Which of 10 crystals of space group P1 has a formation energy of -0.304 eV/atom, within 0.050 eV/atom? We calculate the formation energy for one candidate at a time, using PBEsol in VASP.

We already have the mean nearest-neighbour distance for each candidate from earlier calculations. Here they are.

```
candidate,mean nearest-neighbour distance (Å)
Si10Ge5Pb,2.3794
In4Cu4TeSe3S4,2.3712
Al3GaIn8P12,2.4379
AlGa2In2Sb5,2.6858
ScGa2InN4,1.9921
Na2Ga2Si3GeO12,1.7491
Al4Cu4Te3SeS4,2.3574
Li4SiGeS6,2.2193
Be2SiSnSbAs3,2.3295
HfSiGe2N4O2,1.7563
```

Among crystals of space group P1, a larger mean nearest-neighbour distance mostly goes with a higher formation energy. This is known from earlier results. It guided my choice.

First we calculate HfSiGe2N4O2. It gives -1.274 eV/atom. This is too low. So we pick a crystal with a larger mean nearest-neighbour distance: Li4SiGeS6, with 2.2193 Å. It gives -0.994 eV/atom. The result is below the target. The next candidate should have a larger mean nearest-neighbour distance. We choose Al3GaIn8P12, at 2.4379 Å. It gives -0.297 eV/atom. This is within the tolerance of the target. So this is the crystal we were looking for.